Selecting among crystals that contain lithium by band gap

This section identifies which of 14 crystals that contain lithium reaches a band gap of 1.087 eV to within 0.100 eV. Each candidate is calculated in turn with PBE in ABINIT. Values of mean nearest-neighbour distance for all candidates, known from earlier calculations, are collected in the table below.

```
candidate            mean nearest-neighbour distance (Å)
LiGaO2 (R-3m)                                      2.058
LiAsO2 (R-3m)                                      2.208
NaLiS2 (P6_3/mmc)                                  2.452
NaLi6BiO6 (R-3m)                                   2.037
LiHS (Pcca)                                        1.735
SrLi2Ta2O7 (I4/mmm)                                2.045
Li3Sb (Fm-3m)                                      2.837
Li2AsPSe4 (P1)                                     2.432
Li3P (P6_3/mmc)                                    2.477
LiMg (P4/mmm)                                      2.976
Li8Ge2SO7 (Pm)                                     1.883
Li2ZrMoO6 (R3)                                     1.945
CaLiAlF6 (P-31m)                                   1.959
Ba2Li2AsP (Pmm2)                                   2.843
```

Among crystals that contain lithium, a larger mean nearest-neighbour distance mostly goes with a smaller band gap, according to earlier results. The search uses this trend. The first candidate is LiHS, with a calculated band gap of 3.451 eV. Since the result exceeds the target, the next candidate has a larger mean nearest-neighbour distance. This is Li3P (2.477 Å), which gives 0.711 eV. A straight line through the last two results puts the target at a mean nearest-neighbour distance of about 2.375 Å. Of the remaining candidates, Li2AsPSe4 comes nearest (2.432 Å), and it gives 0.647 eV. Contrary to the rule of thumb, Li2AsPSe4 moved the result away from the target. The mean nearest-neighbour distance thus does not determine the outcome alone, and the search goes on. Since the result falls short of the target, the next candidate has a smaller mean nearest-neighbour distance. This is LiAsO2 (2.208 Å), which gives 1.054 eV. It is the crystal that was looked for, and the search ends here.